The question is at which pressure the lattice parameter b of MgSnBi2O6 (Cm) reaches 5.6827 Å, within 0.0070 Å. I answered it with PBE calculations in the unnamed code. For this I'm restricted to runs at 0, 2.5, 5 and 7.5 GPa.

First I tried 0 GPa. That gives 5.8196 Å. The current value is too high. I went to 2.5 GPa because pressure usually shortens the lattice parameters, and that run returned 5.7680 Å. A linear estimate from the last two runs gives roughly 6.6 GPa, so the next run was at 7.5 GPa, the closest I can do, with 5.6849 Å. That meets the target: at 7.5 GPa I get 5.6849 Å, after three runs in total.